# Crystals of space group P-4m2: selecting by lattice parameter c

Target: a lattice parameter c of 5.9810 Å, within 0.0500 Å. Candidates: 12 crystals of space group P-4m2. Method: rSCAN in GPAW 26.7.0, one calculation at a time.

For each candidate the mean atomic mass is available in advance:

| candidate | mean atomic mass (u) |
|---|---|
| InCuSe2 | 84 |
| TaAlO4 | 45 |
| HgCdTe2 | 142 |
| LuTaO4 | 70 |
| GaBP2 | 36 |
| Al2AsP | 40 |
| Be2SeS | 32 |
| Ga2SbAs | 84 |
| YGaN2 | 47 |
| CdHgS2 | 94 |
| Si3Ge | 39 |
| HgCdSe2 | 118 |

In crystals of space group P-4m2, the lattice parameter c is mostly larger where the mean atomic mass is higher. Earlier results show this, and we use it to choose.

The first candidate is HgCdSe2. Its lattice parameter c comes out at 6.1507 Å. The result is above the target. So the next pick is InCuSe2, with a lower mean atomic mass of 84 u. It gives 5.7796 Å. A straight line through the last two results puts the target at a mean atomic mass of about 102 u. Of the candidates left, CdHgS2 comes nearest, at 94 u. It gives 5.8913 Å. Summary of the search. Expected range of the mean atomic mass: 94 u to 118 u. Untried candidates in that range: none. Closest result: CdHgS2, with 5.8913 Å. The search ends without finding the wanted crystal.